**Tuning the density of AlGaIn2O6 (R3) through the strain along [0001] under uniaxial stress**

The density of AlGaIn2O6 (R3) is to be brought to 6.428 g/cm³, within 0.006 g/cm³, by choice of the strain along [0001] under uniaxial stress. Runs at several settings are calculated with MACE-MPA-0+D3(BJ) in MACE. No settings other than 0, +1, +2 and +3 % are accessible for the runs.

The search is started at 0 %, where 6.507 g/cm³ results.

Because stretching a crystal usually lowers its density, a value that is too high indicates on which side the next setting should lie. The setting +2 % was taken and yielded 6.429 g/cm³. With this, the target of 6.428 g/cm³ is met within the tolerance, and the search is ended.